I sought the biaxial strain in the (11-20) plane at which the mean nearest-neighbour distance of Li2NbBiO6 (R-3) reaches 1.955 Å within 0.002 Å, using PBEsol calculations in the unnamed code. Calculations can be carried out only at the following settings: -3, -2, -1 and 0 %.

I began at 0 % and obtained 1.970 Å.

Given that stretching a crystal usually moves its atoms apart, and that the value so far was too high, the appropriate next setting was -1 %. At this setting I found 1.954 Å.

This lies within the tolerance around the target of 1.955 Å, so I ended the search after two runs.

Interpolating between the runs, exactly 1.955 Å would be reached at about -0.94 %.